The task is to find, among 12 crystals of space group I-4m2, one with a band gap of 1.19 eV to within 0.10 eV. Candidates are calculated one by one with PBEsol in CP2K. For all candidates the mean atomic mass is available in advance:

```json
[
  {"candidate": "TaFeO4", "mean atomic mass (u)": 50.1},
  {"candidate": "VMoC", "mean atomic mass (u)": 53.0},
  {"candidate": "NiPtGe", "mean atomic mass (u)": 108.8},
  {"candidate": "Al2GaN3", "mean atomic mass (u)": 27.6},
  {"candidate": "ScTaO4", "mean atomic mass (u)": 48.3},
  {"candidate": "TlAuSe2", "mean atomic mass (u)": 139.8},
  {"candidate": "Al2GaP3", "mean atomic mass (u)": 36.1},
  {"candidate": "ZrHfSi2O8", "mean atomic mass (u)": 37.8},
  {"candidate": "LaNbSi2O8", "mean atomic mass (u)": 34.7},
  {"candidate": "AlGa2P2N", "mean atomic mass (u)": 40.4},
  {"candidate": "Al2GaAs3", "mean atomic mass (u)": 58.1},
  {"candidate": "GaB2PN2", "mean atomic mass (u)": 25.1}
]
```

Among crystals of space group I-4m2, a higher mean atomic mass has mostly gone with a smaller band gap in earlier results, and the choice is guided by this.

1. The first calculation, for ScTaO4, yields 2.73 eV.
2. The result exceeds the target. The next candidate is therefore Al2GaAs3, whose mean atomic mass is higher at 58.1 u, and it yields 1.07 eV.
3. A straight line through the last two results puts the target at a mean atomic mass of about 57.4 u. Of the candidates left, VMoC comes nearest (53.0 u), and it gives 0.00 eV.
4. The result for VMoC moved away from the target, against the rule of thumb, so the mean atomic mass evidently does not decide the matter alone. With the result below the target, TaFeO4 follows, having a mean atomic mass of 50.1 u, which is lower. Its result is 1.22 eV.

This crystal meets the target within the tolerance and is the one sought, found after four runs.